Selection from crystals of space group P2_13 by maximum zone-centre phonon frequency without LO shift

The task is to find, among 9 crystals of space group P2_13, a crystal with a maximum zone-centre phonon frequency without LO shift of 228.93 cm⁻¹, within 7.00 cm⁻¹. Candidates are calculated one at a time with PET-OMAD-S in UPET. Previously calculated values of volume per atom are as follows.

\begin{tabular}{lr}
\hline
candidate & volume per atom (Å³) \\
\hline
IrSbSe & 19.708 \\
GaPd & 14.509 \\
AlPd & 14.244 \\
TcSi & 13.215 \\
AlPt & 14.406 \\
AlRu & 13.663 \\
IrSbS & 18.225 \\
AlNi & 11.996 \\
PdAsS & 17.387 \\
\hline
\end{tabular}

As a guide, earlier data on crystals of space group P2_13 show that the maximum zone-centre phonon frequency without LO shift is mostly lower for those whose volume per atom is larger.

The calculation for AlPt, chosen first, gives a maximum zone-centre phonon frequency without LO shift of 334.33 cm⁻¹.

Too high. Moving to a larger volume per atom, the next candidate is IrSbS (18.225 Å³), with a result of 356.39 cm⁻¹.

Against the rule of thumb, IrSbS moved the result away from the target. The volume per atom is therefore not the only factor, and the search goes on. With the result too high, the search turns to a larger volume per atom. IrSbSe, with 19.708 Å³, gives 233.00 cm⁻¹.

This crystal therefore meets the criterion, and the search stops after three runs.